A mean nearest-neighbour distance of 2.03 Å, within 0.04 Å, is sought among 9 crystals that contain tin, calculating the candidates one by one with PBEsol in VASP 6.6.1.

Each candidate's mean atomic mass, known beforehand, is given below.

```
candidate     structure  mean atomic mass (u)
Ge2SnTe3           P3m1                 107.8
CdCu2SnSe2S2         C2                  72.5
CdSnH2O4             Pm                  37.1
HgSn2          fluorite                 146.0
GeSn4Te4Se          R3m                 113.7
SrTiSnPbO6       P4/mmm                  55.7
MgCdAgSn          F-43m                  90.8
Sn4TeSeS6            C2                  72.8
CdCu2SnO4          I4mm                  52.8
```

Earlier results for crystals that contain tin show that those with a higher mean atomic mass mostly have a larger mean nearest-neighbour distance. The choice of candidate follows this rule.

The search starts with CdSnH2O4, which gives 1.42 Å. The result is too low, which points to a higher mean atomic mass. The next candidate is therefore Sn4TeSeS6, with a mean atomic mass of 72.8 u, and it gives 2.45 Å. A straight line through the last two results puts the target at a mean atomic mass of about 58.2 u. Of the crystals left, SrTiSnPbO6 comes nearest, at 55.7 u, and gives 2.14 Å. A linear estimate from the last two results places the target near a mean atomic mass of 49.6 u. The closest remaining candidate is CdCu2SnO4 (52.8 u), which gives 2.05 Å. This crystal matches the target, and the search ends here.